This section identifies which of 10 crystals that contain boron reaches an electronic permittivity of 4.434 to within 0.200. Each candidate is calculated in turn with r2SCAN+D3(BJ) in the unnamed code.

The following table lists the minimum direct gap of the candidates, taken from earlier calculations.

| candidate | structure | minimum direct gap (eV) |
|---|---|---|
| AuBS2 | I-42d | 2.07 |
| BSbO4 | I4_1/amd | 2.54 |
| BN | zinc blende | 9.62 |
| CuBS2 | I-42d | 1.93 |
| NbBO4 | I4_1/amd | 3.17 |
| CuBC4N4 | P-43m | 3.61 |
| CuBSe2 | I-42d | 1.68 |
| TaBO4 | I4_1/amd | 4.11 |
| BAs | zinc blende | 3.45 |
| BP | wurtzite | 2.90 |

Among crystals that contain boron, a larger minimum direct gap mostly goes with a lower electronic permittivity, according to earlier results. The search uses this trend.

1. The first candidate is TaBO4, with a calculated electronic permittivity of 4.775.
2. This is above the target, so a crystal with a larger minimum direct gap is next: BN, with 9.62 eV. It gives 4.447.

The search is thus complete after two runs, with this crystal as the result.